**Which pressure gives GeSn4Te4Se (R3m) the volume per atom we want?**

Using PBE in VASP 6.6.1, I look for the pressure at which the volume per atom of GeSn4Te4Se (R3m) equals 29.91 Å³, within 0.20 Å³. Keep in mind that the calculations cover just 0, 1.5, 3 and 4.5 GPa. Values in between were not computed.

I start at 4.5 GPa and get 28.15 Å³.

The current result is too low. I use the fact that pressure lowers the volume per atom to choose the side, and run 3 GPa. The result is 28.93 Å³.

By a straight line through the two most recent points, the target lies at about 1.1 GPa. At 1.5 GPa, the closest setting I can use, I get 29.92 Å³.

The result lies within the tolerance, so I am done after three runs.